### Screening crystals that contain selenium for their effective electron mass

Which of 11 crystals that contain selenium has an effective electron mass of 0.053 mₑ, within 0.007 mₑ? To find out, the effective electron mass is calculated with HSE06 in VASP 6.6.1 for one candidate at a time. The following table gives the band gap for each candidate. All values come from earlier calculations.

```
candidate           band gap (eV)
HgPb2SeS2 (P-3m1)             0.8
NaGaSe2 (I-42d)               2.8
Sc2AgAsSe2 (I-4m2)            1.9
ZnAlSeN (R3m)                 0.3
Cu2HgSiSe4 (I-42m)            1.0
InHgPSe (R3m)                 0.6
Ba4BiPSe (I4mm)               0.8
CdHgSeS (P3m1)                0.8
ZnIn2Se3S (Cm)                1.9
GaAgHg2Se4 (I-42m)            0.6
GaAgHg2Se3S (Cm)              0.7
```

Earlier results for crystals that contain selenium show that those with a larger band gap mostly have a larger effective electron mass. We use this to guide the choice among the candidates. Our first calculation is for CdHgSeS, and the result is 0.076 mₑ. This is too high, so the next candidate should have a smaller band gap. We take GaAgHg2Se3S, with a band gap of 0.7 eV, and obtain 0.071 mₑ. We are above the target, so a crystal with a smaller band gap comes next. For InHgPSe, with 0.6 eV, the value is 0.050 mₑ. With 0.050 mₑ, InHgPSe lies within the tolerance, and the search ends after three runs.